Finding the pressure that gives AlRh (CsCl type) the wanted Fermi velocity

Let's find which pressure brings the Fermi velocity of AlRh (CsCl type) to 5.903 ×10⁵ m/s, within 0.020 ×10⁵ m/s. The calculations use PBE in CP2K 2026.2. We can only run the calculation at a fixed set of settings, namely 0, 2.5, 5, 7.5 and 10 GPa.

So first we try 0 GPa. That gives 5.501 ×10⁵ m/s. So the opening run was at the edge of the range, and it gave too low a value. There is no room to go further out, which means every remaining candidate is on one side. We take 2.5 GPa next and get 5.606 ×10⁵ m/s. If we draw a straight line through the last two runs, it reaches the target at about 9.6 GPa. The nearest setting we can use is 10 GPa, and that gives 5.905 ×10⁵ m/s. This is close enough to the target of 5.903 ×10⁵ m/s, and we can stop.